## Finding the strain along [0001] under uniaxial stress that gives CoPdSeO (R3m) a target density of states near the Fermi level

For CoPdSeO (R3m), I need the strain along [0001] under uniaxial stress that brings the density of states near the Fermi level to 0.75 states/eV per atom, within 0.01 states/eV per atom. The runs use WC in GPAW. All structures had been relaxed with PBEsol first. The available settings are -1.5, -0.75, 0, +0.75 and +1.5 %, and nothing in between.

The first run, at 0 %, gives 0.66 states/eV per atom. Below the target. To find the direction, I add a run at +0.75 %. It gives 0.70 states/eV per atom. A linear estimate gives about +1.69 %. I take +1.5 %, the nearest setting, and get 0.75 states/eV per atom. This is close enough to 0.75 states/eV per atom. The search ends after three runs.

Below are all runs, in the order in which I ran them.

| strain (%) | DOS within 0.2 eV of the Fermi level (states/eV per atom) |
|---|---|
| 0 | 0.66 |
| 0.75 | 0.70 |
| 1.5 | 0.75 |